Finding a crystal among crystals that contain copper that has the wanted effective hole mass

We looked for a crystal with an effective hole mass of 0.9 mₑ, give or take 0.1 mₑ, among 10 crystals that contain copper. Candidates were calculated one by one with HSE06 in VASP. These calculations start from structures that were relaxed with r2SCAN beforehand.

Earlier calculations give the minimum direct gap of each candidate, listed below.

\begin{tabular}{lr}
\hline
candidate & minimum direct gap (eV) \\
\hline
ZnCuAgSiS4 (I-4) & 2.407 \\
Al2CuAsSe2 (I-4m2) & 1.849 \\
CuSiAsS (R3m) & 1.310 \\
CuAg2PS4 (I-4) & 2.519 \\
CuAu2PS4 (I-4) & 1.572 \\
Cu2SiSe3 (Cc) & 1.426 \\
Li2CuPS4 (I-4) & 3.379 \\
Na2CuPS4 (I-4) & 3.480 \\
TiZnCuAgS4 (I-4) & 2.022 \\
Al4Cu2AsPSe4 (C222) & 1.946 \\
\hline
\end{tabular}

For crystals that contain copper, earlier results point to a rule: a larger minimum direct gap usually means a larger effective hole mass. That guides the choice of candidates.

The search begins with Cu2SiSe3, at 0.3 mₑ.

That is too low, so next comes a crystal with a larger minimum direct gap: CuAg2PS4, at 2.519 eV. It gives 0.8 mₑ.

This is the crystal the search was after, found after two runs.